# Screening of crystals of space group P2/m for a target Young's modulus

Among 12 crystals of space group P2/m, a crystal with a Young's modulus of 210.8 GPa (tolerance 8.0 GPa) was sought. Each candidate was calculated in turn with MACE-MPA-0 in MACE. The table below records the mean nearest-neighbour distance of each candidate, as obtained in earlier calculations.

```
candidate,mean nearest-neighbour distance (Å)
Y4PClO4,2.372
Y6ScInN8,2.398
RhIr3O8,1.977
Pb4TeSeS2,3.059
Hf2TiCrN4,2.164
Y6ScGaN8,2.359
TiTa5Ru6,2.661
HgSnPb2Te4,3.164
Ta2W2CN,2.135
NbMo,2.752
ScAlIn2N4,2.205
Y6ScAlN8,2.359
```

Previous results for crystals of space group P2/m had shown that a larger mean nearest-neighbour distance was mostly accompanied by a lower Young's modulus, and the next pick was based on this.

The search started with Ta2W2CN, which gave 248.3 GPa. To bring the value down, a larger mean nearest-neighbour distance was needed. Y6ScGaN8, at 2.359 Å, was calculated and returned 213.9 GPa. This crystal matched the requirement, and the search ended after two runs.